Which of 8 crystals of three elements has a Fermi velocity of 4.8 ×10⁵ m/s, within 0.1 ×10⁵ m/s? To answer this, the Fermi velocity is calculated for one candidate at a time with r2SCAN+rVV10 in the unnamed code. Before these calculations, all structures had been relaxed using PBE.

Listed below is the mean atomic mass of each candidate, known before the search.

| candidate | structure | mean atomic mass (u) |
|---|---|---|
| ScTaCo2 | P4/mmm | 85.94 |
| Al2CoRh | P4/mmm | 53.95 |
| MnCo2Ni | Pmm2 | 57.87 |
| Co2PdPt | Pmmm | 104.84 |
| FeCoNi | P3m1 | 57.82 |
| Fe2CoNi | Cm | 57.33 |
| MnFeNi | I4mm | 56.49 |
| NiPtRu2 | C2/m | 113.98 |

Among crystals of three elements, a higher mean atomic mass has mostly gone with a lower Fermi velocity in earlier results. The choice of candidate follows this.

First in line is MnCo2Ni. Its calculated Fermi velocity is 3.0 ×10⁵ m/s. A lower mean atomic mass is needed after this low result, and Al2CoRh, at 53.95 u, is calculated next, giving 4.8 ×10⁵ m/s. This crystal is therefore the one sought, and the search ends.